The search covers 13 crystals that contain hydrogen. For each candidate, SIESTA calculates the formation energy with PBE+D3. The target is -1.89 eV/atom, with a tolerance of 0.05 eV/atom.

Each candidate has a mean nearest-neighbour distance from earlier calculations. These values are collected in the following table.

<table>
<tr><th>candidate</th><th>structure</th><th>mean nearest-neighbour distance (Å)</th></tr>
<tr><td>Li4HN</td><td>I4_1/a</td><td>1.88</td></tr>
<tr><td>Ba2H3NO6</td><td>P-62m</td><td>1.38</td></tr>
<tr><td>Sr2H3NO6</td><td>P-62m</td><td>1.36</td></tr>
<tr><td>MgH2O2</td><td>P-3m1</td><td>1.21</td></tr>
<tr><td>Li4PH</td><td>I4_1/a</td><td>1.93</td></tr>
<tr><td>H4BrN</td><td>P-43m</td><td>1.28</td></tr>
<tr><td>Ba2H3Se6N</td><td>P-62m</td><td>1.94</td></tr>
<tr><td>CsNaH2O2</td><td>Pm</td><td>1.52</td></tr>
<tr><td>Li4AsH</td><td>I4_1/a</td><td>1.94</td></tr>
<tr><td>RbNaH2O2</td><td>Pm</td><td>1.50</td></tr>
<tr><td>BaSrH3NO6</td><td>P-6</td><td>1.37</td></tr>
<tr><td>NaHO</td><td>Pbcm</td><td>1.44</td></tr>
<tr><td>KNaH2O2</td><td>Pm</td><td>1.47</td></tr>
</table>

Earlier results for crystals that contain hydrogen show that those with a larger mean nearest-neighbour distance mostly have a higher formation energy. This guides the choice of candidates. The search starts with Li4AsH. The result is -0.59 eV/atom. Since the value is too high, the next crystal needs a smaller mean nearest-neighbour distance. H4BrN has a mean nearest-neighbour distance of 1.28 Å. Its calculated value is -0.75 eV/atom. The value exceeds the target. A crystal with a smaller mean nearest-neighbour distance is chosen next: MgH2O2, at 1.21 Å. It gives -1.86 eV/atom. The sought crystal has been found. No further candidates are checked.